The question taken up next concerns Ge2TeS (Cm): which biaxial strain in the (100) plane gives it a minimum optical phonon frequency of 42.3 cm⁻¹, to within 2.0 cm⁻¹? It is settled by calculations with PBEsol in Quantum ESPRESSO 7.5. Calculations are available at 0, +0.5, +1 and +1.5 % and at no other settings.

The search opens with a run at 0 %, which gives 61.7 cm⁻¹.

Too high a value from the first run, made at the end of the available range, leaves only one direction open. The next run therefore uses +0.5 % and gives 53.7 cm⁻¹.

A straight line through the last two runs reaches the target at about +1.21 %. The nearest available setting is +1 %, which gives 41.8 cm⁻¹.

With this result inside the tolerance, the search stops here, having taken three runs.